## Search among films with (11-20) faces for a crystal with a set electron affinity

It is to be found which of 10 films with (11-20) faces reaches an electron affinity of 4.211 eV to within 0.030 eV. For this, HSE03 calculations in VASP 6.6.1 are run on one candidate at a time. All calculations were performed on structures previously relaxed with PBE.

Below, the candidates are listed together with their band gap, known from earlier calculations.

```
candidate          crystal structure                    film  band gap (eV)
In2AsP(11-20)                   P3m1                   6.4 Å          1.612
SiGe(11-20)                     P3m1         7.9 Å, H-capped          1.711
Al5As4P(11-20)                   R3m                   6.0 Å          0.774
GaInAs2(11-20)                  P3m1                   8.4 Å          1.591
CdHgTeSe(11-20)                    –  9 Å, Te at the surface          1.719
MgSnN2(11-20)                   P3m1                   3.5 Å          2.084
Cd2TeS(11-20)                      –  8 Å, Te at the surface          2.483
Al2In2AsP3(11-20)                  –  8 Å, As at the surface          1.935
CdS(11-20)                         –   8 Å, S at the surface          2.624
HgCdSe2(11-20)                     –  9 Å, Se at the surface          1.647
```

Earlier results for films with (11-20) faces show that those with a larger band gap mostly have a smaller electron affinity. This trend is used to guide the choice of candidates.

1. A first calculation was made for Al2In2AsP3(11-20), giving 3.774 eV.
2. The value is too low. The search moves to a smaller band gap. For GaInAs2(11-20), with 1.591 eV, the result is 3.812 eV.
3. To bring the result up, a candidate with a smaller band gap is needed. The next calculation is for Al5As4P(11-20), with a band gap of 0.774 eV, and gives 4.971 eV.

The search has been concluded without a match. On the basis of the results obtained so far and the rule used to guide the search, the wanted crystal is expected to have a band gap between 0.774 eV and 1.591 eV, but none of the untried candidates falls in that range. The closest result, 3.812 eV, was obtained for GaInAs2(11-20).